### Searching crystals that contain molybdenum for a given longitudinal speed of sound

Target: a longitudinal speed of sound of 6.615 km/s, with a tolerance of 0.070 km/s, from a pool of 10 crystals that contain molybdenum. We calculate candidates one by one with PET-OMAD-S in UPET 0.3.1. We already have the volume per atom for all candidates from earlier calculations. Here they are.

```json
[
  {"candidate": "HfTi2MoSi8 (Pm)", "volume per atom (Å³)": 14.3},
  {"candidate": "HfMoN2 (C2/m)", "volume per atom (Å³)": 10.8},
  {"candidate": "NbWMo2 (P2/m)", "volume per atom (Å³)": 15.9},
  {"candidate": "HfMoSi4 (Cmme)", "volume per atom (Å³)": 14.6},
  {"candidate": "TaMo3 (Fm-3m)", "volume per atom (Å³)": 15.8},
  {"candidate": "TaMoSi (Fmmm)", "volume per atom (Å³)": 15.0},
  {"candidate": "WMoS6 (P4/mmm)", "volume per atom (Å³)": 24.9},
  {"candidate": "TiMoC2 (P4/mmm)", "volume per atom (Å³)": 10.0},
  {"candidate": "Ti2RuMoN2 (Imm2)", "volume per atom (Å³)": 11.4},
  {"candidate": "Ti2TaVMo2 (Imm2)", "volume per atom (Å³)": 16.0}
]
```

In earlier results for crystals that contain molybdenum, the longitudinal speed of sound was mostly lower where the volume per atom was larger. This tells us which candidate to try next. We start with HfMoSi4: 6.226 km/s. That is too low, so the next pick has a smaller volume per atom: HfTi2MoSi8, at 14.3 Å³. It gives 6.664 km/s. This is the crystal we were after, found after two runs.